Sheets that contain hafnium: a search by ionisation energy

The task is to find, among 8 sheets that contain hafnium, a crystal whose ionisation energy is 6.32 eV within 0.09 eV. I run revPBE in GPAW for one candidate after another. Before these calculations, I relaxed the crystal structures with a different method, PBEsol.

Before starting, I list the band gap of the candidates, which earlier calculations have already provided.

```
candidate  band gap (eV)
ZrHfS4               1.1
HfSnS4               0.3
HfSe2                0.4
HfO2                 5.0
HfMoSnS6             0.2
HfS2                 1.2
HfSnO4               2.8
HfSn2S6              1.1
```

To pick candidates, I rely on what earlier results show for sheets that contain hafnium: those with a larger band gap mostly have a higher ionisation energy.

My first calculation is for HfO2, which gives 7.94 eV. Too high. The next candidate should have a smaller band gap, so I pick HfS2 (1.2 eV), which gives 6.23 eV. It matches the target of 6.32 eV within the tolerance, so this is the crystal I was looking for.